### Target minimum direct gap of SrPbCl4 (R-3m) and the corresponding strain along [11-20] under uniaxial stress

Calculations with HSE06@PBE in GPAW were used to find the strain along [11-20] under uniaxial stress at which SrPbCl4 (R-3m) attains a minimum direct gap of 5.35 eV, within 0.01 eV. Relaxation of the crystal structures had been carried out with PBE before these calculations. Results can be obtained at 0, +1.5, +3 and +4.5 %, and at no other settings.

A first run was made at 0 % and gave 5.24 eV. With the first run placed at the end of the range and its value found to be too low, the settings on one side were excluded. The calculation at +1.5 % followed and gave 5.28 eV. By a linear estimate, the target is reached at about +4.1 %. The run at the nearest setting, +4.5 %, yielded 5.36 eV. The value agrees with the target of 5.35 eV within the tolerance, and the search was therefore stopped after three runs.

The runs described above are listed in the following table in the order in which they were performed.

| strain (%) | minimum direct gap (eV) |
|---|---|
| 0 | 5.24 |
| 1.5 | 5.28 |
| 4.5 | 5.36 |